Target: a band gap of 4.44 eV within 0.10 eV, among 9 crystals that contain sodium. Each candidate is calculated in turn with GLLB-SC in GPAW. Crystal structures relaxed with PBE before these calculations. Candidates and their known mean atomic mass:

```
candidate     structure  mean atomic mass (u)
Na2SbH2Cl            Pm                    34
NaGaSi2O6          C2/c                    24
Na5AuSO2         P4/mmm                    42
NaNbO3              R-3                    33
Na2TiWO6             R3                    37
Na2S       antifluorite                    26
Na2Te      antifluorite                    58
Na2Se      antifluorite                    42
K2NaAlF6          Fm-3m                    24
```

In earlier results for crystals that contain sodium, mean atomic masses and band gaps mostly move in opposite directions: a higher mean atomic mass usually means a smaller band gap. This guides the choice.

1. The first candidate, Na5AuSO2, gives 4.58 eV.
2. Above the target, so a higher mean atomic mass is tried next. Na2Te, at 58 u, gives 4.47 eV.

The search ends with Na2Te at 4.47 eV, meeting 4.44 eV after two runs.